# Search among crystals that contain cobalt by Debye temperature

Which of 10 crystals that contain cobalt has a Debye temperature of 448 K, within 5 K? The Debye temperature is calculated for one candidate at a time with EAM in LAMMPS 22 Jul 2025. The following table lists the known mean atomic mass of every candidate.

```
candidate  structure  mean atomic mass (u)
Co3NiCu4          Pm                    61
CoPd2Pt         P2/m                   117
AlFeCo2      Heusler                    50
Co3Ni2Pd        P3m1                    67
Fe3Co3Ni2       Pmmm                    58
Ta2Co         I4/mcm                   140
CoPdPt          P3m1                   120
Co2NiCu         P2/m                    60
CoNiPt          Imm2                   104
FeCoPd          I4mm                    74
```

Guiding the choice is a trend seen in earlier results for crystals that contain cobalt: a higher mean atomic mass mostly goes with a lower Debye temperature.

1. A first calculation, for CoNiPt, yields a Debye temperature of 291 K.
2. With the value below the target, AlFeCo2 is tried next for its lower mean atomic mass of 50 u. The result is 448 K.

That is close enough to 448 K, so the search stops after two runs.